**Tuning the volume per atom of ScInN2 (R-3m) by biaxial strain in the (11-20) plane**

At which biaxial strain in the (11-20) plane does ScInN2 (R-3m) have a volume per atom of 12.386 Å³, within 0.030 Å³? This is determined with PBEsol calculations in the unnamed code. The available settings are limited to 0, +1, +2 and +3 %. No other values can be run.

The first run, at 0 %, gives 11.843 Å³.

The value is too low. Since stretching a crystal usually gives it more volume, the next run uses +1 %, which gives 12.016 Å³.

A straight line through the last two runs reaches the target near +3.1 %. The nearest available setting, +3 %, gives 12.377 Å³.

The target is met within the tolerance, which ends the search.